Question: which of 11 films with (010) faces reaches an ionisation energy of 4.876 eV, within 0.090 eV? Candidates are taken one by one and calculated with PBE in Quantum ESPRESSO 7.5.

Here are the band gaps of all candidates, taken from earlier calculations.

| candidate | crystal structure | film | band gap (eV) |
|---|---|---|---|
| BaCa2F6(010) | Immm | 5.8 Å | 5.069 |
| GaCuSeS(010) | Cc | 3.9 Å | 1.957 |
| SnPb2S3(010) | P2_1/m | 4.2 Å | 1.597 |
| Al5GaAs4P2(010) | Cm | 18.0 Å | 0.990 |
| Sb2Te2Se(010) | Cm | 4.2 Å | 1.461 |
| InCuSeS(010) | Cc | 4.1 Å | 1.320 |
| MgV2O6(010) | C2/m | 3.5 Å | 2.438 |
| LiPbIO(010) | C2/m | 10.1 Å | 2.631 |
| SiGe5(010) | Imm2 | 6.1 Å, H-capped | 1.214 |
| Zn3Te2S(010) | Cm | 6.3 Å | 1.604 |
| Ge2TeS(010) | Cm | 16.1 Å | 0.861 |

In previous results for films with (010) faces, the ionisation energy is mostly higher when the band gap is larger. That trend guides which candidate to try.

1. The search begins with Al5GaAs4P2(010), whose ionisation energy is 5.280 eV.
2. Too high, so a smaller band gap is wanted next. Ge2TeS(010), with 0.861 eV, gives 4.875 eV.

Since this lies within the tolerance, the search ends with this crystal.